Target: volume per atom of 21.6 Å³, within 0.8 Å³, among 11 crystals that contain caesium. Method MACE-MPA-0, program MACE, one candidate per run.

Known mean atomic masses of the candidates:

| candidate | structure | mean atomic mass (u) |
|---|---|---|
| Cs2K3LiTeO2 | P-4m2 | 61.1 |
| CsPH2O4 | P2_1 | 28.7 |
| Cs2Na2Sb2O5 | Cm | 57.8 |
| CsKBrNO8 | I-4m2 | 32.8 |
| CsLuCdTe3 | Cmcm | 133.8 |
| CsH | CsCl type | 67.0 |
| Cs2InAuBr6 | I4/mmm | 105.7 |
| Cs2NaCuO2 | C2/m | 64.1 |
| CsGaCl3 | cubic perovskite | 61.8 |
| Cs5AuSb2 | R-3m | 138.1 |
| CsSnPbBr5 | Fmmm | 107.3 |

Among crystals that contain caesium, earlier results indicate that a higher mean atomic mass mostly goes with a larger volume per atom. The choice of candidates was guided by this. The first candidate is Cs2K3LiTeO2. Its volume per atom comes out as 33.7 Å³. Above target, hence a candidate with a lower mean atomic mass: CsPH2O4 (mean atomic mass 28.7 u) gives 15.6 Å³. The target corresponds, by a straight line through the two latest results, to a mean atomic mass of about 39.4 u. CsKBrNO8 is closest at 32.8 u. It gives 19.1 Å³. Below target, hence a candidate with a higher mean atomic mass: Cs2Na2Sb2O5 (mean atomic mass 57.8 u) gives 25.7 Å³. No untried candidate lies between 32.8 u and 57.8 u in mean atomic mass, which is the range indicated for the wanted crystal by the results and the search rule. The search was therefore stopped after four runs. Closest value recorded: 19.1 Å³, for CsKBrNO8.